This search seeks the share of Si replaced by Ga for which the lattice parameter a of Si5Ge7 (C2) equals 12.451 Å within 0.001 Å. All runs are r2SCAN calculations in the unnamed plane-wave code. Only the settings 0, 6.67, 10 and 20 % are available for calculation.

Starting at 20 %, the result is 12.480 Å. At the starting setting, which lies at one end of the range, the value came out too high. All remaining candidates lie on one side of this setting. Of these, 10 % was run next. Its result is 12.468 Å. The target has not yet been reached in this direction. The next run is at 0 % and gives 12.451 Å. The deviation from 12.451 Å is within the tolerance. In total, the search took three runs.